### Selecting from palladium-doped crystals by change in volume per atom

Runs with PBE in Quantum ESPRESSO 7.5 are used to find a crystal with a change in volume per atom of 1.4 %, within 0.2 %. There are 15 palladium-doped crystals to choose from, and they are calculated one at a time.

For each candidate, the distance to the site's neighbours is already known from previous calculations. The table collects these values.

```json
[
  {"candidate": "InAu", "crystal structure": "P4/mmm", "defect": "Pd-doped, cell of 32 atoms", "mean distance to neighbours (Å)": 2.9847},
  {"candidate": "AlNiCuRu", "crystal structure": "F-43m", "defect": "Pd-doped, cell of 32 atoms", "mean distance to neighbours (Å)": 2.6359},
  {"candidate": "K2NiAs2", "crystal structure": "C2/c", "defect": "Pd-doped, cell of 30 atoms", "mean distance to neighbours (Å)": 2.5354},
  {"candidate": "MgAu", "crystal structure": "CsCl type", "defect": "Pd-doped, cell of 32 atoms", "mean distance to neighbours (Å)": 2.8285},
  {"candidate": "InCu4Au3Sn4", "crystal structure": "P4mm", "defect": "Pd-doped, cell of 24 atoms", "mean distance to neighbours (Å)": 2.8591},
  {"candidate": "CoSi2", "crystal structure": "fluorite", "defect": "Pd-doped, cell of 24 atoms", "mean distance to neighbours (Å)": 2.4678},
  {"candidate": "NiRuSi4", "crystal structure": "P4/mmm", "defect": "Pd-doped, cell of 24 atoms", "mean distance to neighbours (Å)": 2.5035},
  {"candidate": "FeRu2Si", "crystal structure": "Heusler", "defect": "Pd-doped, cell of 32 atoms", "mean distance to neighbours (Å)": 2.6061},
  {"candidate": "Pt", "crystal structure": "fcc", "defect": "Pd-doped, cell of 27 atoms", "mean distance to neighbours (Å)": 2.7981},
  {"candidate": "Zr3HfO8", "crystal structure": "Immm", "defect": "Pd-doped, cell of 24 atoms", "mean distance to neighbours (Å)": 2.0666},
  {"candidate": "NiSi2", "crystal structure": "fluorite", "defect": "Pd-doped, cell of 24 atoms", "mean distance to neighbours (Å)": 2.4639},
  {"candidate": "Li2HfWO6", "crystal structure": "R3", "defect": "Pd-doped, cell of 40 atoms", "mean distance to neighbours (Å)": 2.2353},
  {"candidate": "RbKPt4Se6", "crystal structure": "R3m", "defect": "Pd-doped, cell of 24 atoms", "mean distance to neighbours (Å)": 2.5558},
  {"candidate": "Li2AuGe", "crystal structure": "F-43m", "defect": "Pd-doped, cell of 32 atoms", "mean distance to neighbours (Å)": 2.6444},
  {"candidate": "Ag", "crystal structure": "fcc", "defect": "Pd-doped, cell of 27 atoms", "mean distance to neighbours (Å)": 2.9133}
]
```

The choice of candidates is guided by earlier results. For palladium-doped crystals, those with a larger distance to the site's neighbours mostly have a smaller change in volume per atom. The first run is for Pd-doped CoSi2. It gives 2.8 %. The result is too high. So the search turns to a larger distance to the site's neighbours. The choice is Pd-doped Li2AuGe, at 2.6444 Å. Its result is −0.9 %. The straight line through the last two results points to a distance to the site's neighbours of about 2.5346 Å. The next candidate is Pd-doped K2NiAs2, at 2.5354 Å. Its value is 1.3 %. The target of 1.4 % is reached within the tolerance. This crystal is the answer, found after three runs.